### Finding the biaxial strain in its plane that gives TaSnSe4 (single layer) the wanted film height

The aim is to locate the biaxial strain in its plane for which TaSnSe4 (single layer) has a film height of 3.09 Å, accurate to 0.01 Å, and UPET 0.3.1 calculations at the PET-MAD-S 1.6 level serve this purpose. Because runs can be performed only at -1, 0, +1 and +2 %, the discussion that follows is confined to these settings.

A calculation at +2 % provides the starting value of 3.01 Å. A value that is too low at the very end of the range leaves only the settings on one side to be tried, and the search accordingly moved to +1 %, where the result was 3.05 Å.

Drawing a straight line through the last two points suggests roughly 0.0 %, so the run is made at the nearest setting, 0 %, which yields 3.09 Å. Since this meets the target of 3.09 Å within the tolerance, the search ended here, having required three runs in all.